# Looking through crystals of the NiAs type for a suitable Fermi velocity

The task is to find which of 11 crystals of the NiAs type comes to a Fermi velocity of 2.45 ×10⁵ m/s, allowing 0.10 ×10⁵ m/s. The candidates are calculated with PBE in CP2K 2026.2, one at a time. Before these calculations, the crystal structures were relaxed with PBEsol, which is another method. Before the search starts, the mean atomic mass of each candidate is known. The values are given below.

| candidate | mean atomic mass (u) |
|---|---|
| NiAg | 83.3 |
| NiS | 45.4 |
| CoAg | 83.4 |
| NiBi | 133.8 |
| VP | 41.0 |
| CoCu | 61.2 |
| MnTe | 91.3 |
| CoSe | 69.0 |
| CrAs | 63.5 |
| PdSe | 92.7 |
| PtPb | 201.1 |

Among crystals of the NiAs type, a higher mean atomic mass has mostly been found together with a higher Fermi velocity in earlier results, so this helped decide which candidate to try next. The search starts with MnTe, which gives 3.29 ×10⁵ m/s. Since the result is above the target, a crystal with a lower mean atomic mass is chosen next. This is CrAs, whose mean atomic mass is 63.5 u, and it gives 4.47 ×10⁵ m/s. The result for CrAs does not follow the rule of thumb and lies further from the target. This means that other things besides the mean atomic mass play a part, and the search goes on. Since the result is above the target, a crystal with a lower mean atomic mass is chosen next. This is NiS, whose mean atomic mass is 45.4 u, and it gives 3.49 ×10⁵ m/s. The result lies above the target, so VP is tried next, as its mean atomic mass is lower (41.0 u). It gives 2.39 ×10⁵ m/s. This matches the target of 2.45 ×10⁵ m/s within the tolerance, so the search among the crystals ends here.